Target in-plane stress for WMoSeS3 (P3m1): a search over the biaxial strain in the (0001) plane

At which biaxial strain in the (0001) plane does the in-plane stress of WMoSeS3 (P3m1) come to −3.5 GPa, within 0.6 GPa? I answered this with calculations using MACE-MPA-0+D3(BJ) in MACE. Only -2, -1, +1 and +2 % can be used as settings.

I started at +2 %, which gives 5.3 GPa. I found the value to be too high. As more stretching needs more tensile stress, the next setting to try was +1 %, and it gave 2.8 GPa. Since the last step did not go far enough, I moved on to −2 % and obtained −6.5 GPa. Drawing a straight line through the two most recent results puts the target at roughly −1.0 %. The nearest setting I can use is −1 %. It gives −3.1 GPa. This is within the tolerance of the target, so I stopped the search here.